A target formation energy sought across crystals of space group P2/m

This entry documents a search among 13 crystals of space group P2/m for a formation energy of -0.374 eV/atom (tolerance 0.080 eV/atom), evaluating candidates individually with PBEsol in GPAW 26.7.0.

The mean atomic mass of each candidate is already known and is listed below.

```
candidate,mean atomic mass (u)
TiTa2NbN4,69.8
Co4PdPt2Ir,115.6
Ge3SeS2,60.2
ZrHf2GeO8,54.1
BaLaSi4,64.8
Co5Si3Ge2,52.4
ScInTe2Se,98.8
AlMo,61.5
HfGe4SnO8,51.1
TaFeSe2O2,71.1
Y2ScAlN4,38.2
BaSrSb4O12,50.2
Cd4Te2SeS,102.0
```

For crystals of space group P2/m, earlier results indicate that mean atomic mass and formation energy mostly rise together. Candidates with a higher mean atomic mass are therefore expected to have a higher formation energy.

The first calculation, for AlMo, yields -0.041 eV/atom. As the result exceeds the target, the next candidate should have a lower mean atomic mass. Co5Si3Ge2, with 52.4 u, yields -0.344 eV/atom. With this result the target of -0.374 eV/atom is met within the tolerance, and this crystal is therefore the answer.